## Matching a required formation energy within crystals of space group Cmmm

For 11 crystals of space group Cmmm I look for a formation energy of −0.6928 eV/atom, allowing 0.1000 eV/atom. The formation energy is calculated in MACE 0.3.16 with MACE-MPA-0, one candidate after another.

The mean nearest-neighbour distance of each candidate is known from earlier calculations and is listed below.

| candidate | mean nearest-neighbour distance (Å) |
|---|---|
| Mg5ZnO6 | 2.12 |
| IrRu3O8 | 1.98 |
| HfV3N4 | 2.08 |
| Cr3Ge | 2.42 |
| BaSrAl8 | 2.84 |
| Ir3O8 | 1.92 |
| PtRuO4 | 1.99 |
| Ta2AlGa | 2.81 |
| MnFe4Co3 | 2.46 |
| NbAlO4 | 1.96 |
| ZrNbNi4Si4 | 2.37 |

In earlier results for crystals of space group Cmmm, crystals with a larger mean nearest-neighbour distance mostly had a higher formation energy. I rely on this when picking the next candidate.

1. MnFe4Co3 comes first and gives 0.0057 eV/atom.
2. Since the result lies above the target, I choose a candidate with a smaller mean nearest-neighbour distance. It is Mg5ZnO6 (2.12 Å), and the result is −2.6045 eV/atom.
3. On a straight line through the last two results the target lies at a mean nearest-neighbour distance of about 2.37 Å, so I go to ZrNbNi4Si4, which comes nearest among the rest at 2.37 Å. It yields −0.7009 eV/atom.

This is the crystal I was looking for.